### Matching a target minimum direct gap among crystals of three elements

Among 13 crystals of three elements, which one reaches a minimum direct gap of 4.11 eV, within 0.10 eV? Calculations with PBE in Quantum ESPRESSO go through them one at a time.

For every candidate, earlier calculations provide the formation energy, listed below.

<table>
<tr><th>candidate</th><th>formation energy (eV/atom)</th></tr>
<tr><td>AlGa2P3 (P3m1)</td><td>-0.50</td></tr>
<tr><td>CaCu2O2 (I4_1/amd)</td><td>-1.38</td></tr>
<tr><td>Si3SnC4 (R3m)</td><td>0.12</td></tr>
<tr><td>MgZnO2 (C2/m)</td><td>-1.98</td></tr>
<tr><td>La3ScO6 (R-3)</td><td>-3.44</td></tr>
<tr><td>NbCuO3 (R-3c)</td><td>-1.88</td></tr>
<tr><td>CsKF2 (P4/mmm)</td><td>-2.66</td></tr>
<tr><td>Cd2As2O7 (C2/m)</td><td>-1.16</td></tr>
<tr><td>Ti3Se2O4 (C2)</td><td>-2.28</td></tr>
<tr><td>MgV2O6 (C2/m)</td><td>-2.47</td></tr>
<tr><td>Ca2NF (P-3m1)</td><td>-1.95</td></tr>
<tr><td>Si4Ge5Sn (I-4m2)</td><td>0.06</td></tr>
<tr><td>YTaO4 (Pbcn)</td><td>-3.09</td></tr>
</table>

The choice is guided by a trend seen earlier for crystals of three elements: those with a higher formation energy tend to have a smaller minimum direct gap.

First up is AlGa2P3, which gives 1.76 eV. Below target. Next is Ti3Se2O4, chosen for its lower formation energy (-2.28 eV/atom), and it gives 1.40 eV. The value for Ti3Se2O4 drifted away from the target despite its formation energy. So formation energy is not all that matters, and the search carries on. Since the value falls short, we turn to YTaO4, with a lower formation energy of -3.09 eV/atom. The result is 3.44 eV. A straight line through the last two results puts the target at a formation energy of about -3.36 eV/atom. Of the crystals left, La3ScO6 comes nearest, at -3.44 eV/atom, and gives 4.07 eV. This crystal meets the target, so the search is done.